The question here is what share of Cd replaced by Zn brings the Debye temperature of LiCdAs (half-Heusler) to 372.78 K, within 4.00 K. Runs with PBE in VASP are used to find it. The settings covered by the runs are 25, 50, 75 and 100 %. No other settings can be checked with this data.

The first setting tried is 25 %, and the result is 292.24 K. The search started at one end of the available settings. That first value is too low, so the remaining candidates all lie on one side, and 75 % comes next. Its result is 346.00 K.

The last two runs define a straight line that meets the target at about 100 %. The nearest setting available is 100 %, where the calculation gives 373.76 K. This meets the target of 372.78 K within the tolerance. The search took three runs in total.